Which of these 11 crystals that contain hafnium reaches a formation energy of -1.74 eV/atom (within 0.04 eV/atom)? We check one candidate after another with PBE+D3(BJ) calculations in VASP. We start from the mean nearest-neighbour distance of the candidates, which earlier calculations have already provided.

```
candidate            mean nearest-neighbour distance (Å)
HfVS4 (P-6m2)                                       2.46
ZrHfCl4F4 (P2)                                      2.14
HfTiBrN2Cl (Pm)                                     2.21
HfPt3Se7S (Pm)                                      2.51
HfTiBr2N2 (P2_1/m)                                  2.24
Hf2AlPd3Cl2 (I-4m2)                                 2.57
HfTiBrCl7 (P1)                                      2.33
Hf4Te3S5 (Pm)                                       2.61
Zr2HfSnTe8 (P2/m)                                   2.88
Hf2SeS3 (P-3m1)                                     2.56
HfPtS4 (C2/m)                                       2.44
```

Earlier results for crystals that contain hafnium show that those with a larger mean nearest-neighbour distance mostly have a higher formation energy. We use that to pick the next candidate.

First up is HfPt3Se7S, with a formation energy of -0.57 eV/atom.

The result is above the target, so we move to a smaller mean nearest-neighbour distance and try ZrHfCl4F4, at 2.14 Å. It gives -2.77 eV/atom.

From the last two results, a straight line suggests a mean nearest-neighbour distance of about 2.31 Å. Among the remaining crystals, HfTiBrCl7 with 2.33 Å is closest. It gives -1.76 eV/atom.

So this crystal matches within the tolerance, and the search stops here.